Among 14 crystals that contain magnesium, a crystal with a refractive index of 2.36 (tolerance 0.02) is sought. Candidates are calculated one after the other with LDA using VASP. The minimum direct gap of each candidate is known from earlier calculations and is listed in the following table.

```
candidate	minimum direct gap (eV)
Mg3CdSe3S (R3m)	2.025
Mg3ZnO4 (P3m1)	2.176
MgO (P4_2/mnm)	3.544
MgZrO3 (P4mm)	2.331
CaMgFeH6 (F-43m)	1.480
MgS (rock salt)	3.837
Mg3ZnSe4 (P3m1)	1.869
MgO2 (Pa-3)	4.125
Mg2SiGeO6 (R3)	5.085
Mg2TiGeO6 (R3)	3.336
Mg2ZnO3 (P-3m1)	3.433
MgZnSn2O6 (R3)	2.187
MgSiO3 (R-3)	6.566
CaMgSi2O6 (C2/c)	5.248
```

In earlier results for crystals that contain magnesium, the minimum direct gap and the refractive index mostly change in opposite directions: a larger minimum direct gap is accompanied by a lower refractive index. The choice of candidates follows this trend.

Starting with Mg3CdSe3S, the result is 2.27.

The value falls short of the target. Next, CaMgFeH6 is chosen for its smaller minimum direct gap (1.480 eV), and 2.36 is obtained.

The target, 2.36, is met by this crystal, which is therefore the one sought.